Looking through crystals that contain indium for a target maximum zone-centre phonon frequency without LO shift

The goal here is to find, among 15 crystals that contain indium, a crystal with a maximum zone-centre phonon frequency without LO shift of 685 cm⁻¹, within 20 cm⁻¹. Each candidate is calculated separately with PET-OMAD-S in UPET. The volume per atom of each candidate is known from earlier calculations and is listed below.

```json
[
  {"candidate": "Al2InBP4", "structure": "P3m1", "volume per atom (Å³)": 19.306},
  {"candidate": "Cs2InAuCl6", "structure": "P4/mmm", "volume per atom (Å³)": 28.386},
  {"candidate": "YScIn2N4", "structure": "R-3m", "volume per atom (Å³)": 12.606},
  {"candidate": "LuInN2", "structure": "P4/mmm", "volume per atom (Å³)": 12.711},
  {"candidate": "YAlIn2N4", "structure": "I4/mmm", "volume per atom (Å³)": 12.118},
  {"candidate": "CuInS2", "structure": "I-42d", "volume per atom (Å³)": 20.767},
  {"candidate": "Y4InPd4Bi", "structure": "P4/m", "volume per atom (Å³)": 21.664},
  {"candidate": "AlIn2N3", "structure": "P-3m1", "volume per atom (Å³)": 11.124},
  {"candidate": "InAuSb2", "structure": "P3m1", "volume per atom (Å³)": 31.066},
  {"candidate": "In3B3AsN5", "structure": "P3m1", "volume per atom (Å³)": 11.955},
  {"candidate": "ScAlInN3", "structure": "I4mm", "volume per atom (Å³)": 10.847},
  {"candidate": "In3As2P", "structure": "Imm2", "volume per atom (Å³)": 27.257},
  {"candidate": "CuInS2", "structure": "R-3m", "volume per atom (Å³)": 22.418},
  {"candidate": "Al2In2BiAs3", "structure": "Amm2", "volume per atom (Å³)": 27.508},
  {"candidate": "InTlTe2", "structure": "I4/mcm", "volume per atom (Å³)": 31.540}
]
```

We can narrow the search with a trend seen in earlier results for crystals that contain indium: those with a larger volume per atom mostly have a lower maximum zone-centre phonon frequency without LO shift.

A first calculation for AlIn2N3 gives 591 cm⁻¹. That is too low. Moving to a smaller volume per atom, we take ScAlInN3, whose volume per atom is 10.847 Å³. Its result is 695 cm⁻¹. The search ends here, as this crystal matches what we were looking for.